Take TaNbO4 (Pmmm). We change its pressure until the density is 8.185 g/cm³, within 0.010 g/cm³. The calculations are r2SCAN, done in VASP. The catch is that runs exist for 0, 3, 6 and 9 GPa and for nothing in between.

At 3 GPa, the first run gives 8.023 g/cm³. Right now we are too low. From physics, pressure raises the density. So the next run should use 9 GPa. That run gives 8.190 g/cm³. This is close enough to 8.185 g/cm³. We are done, after two runs.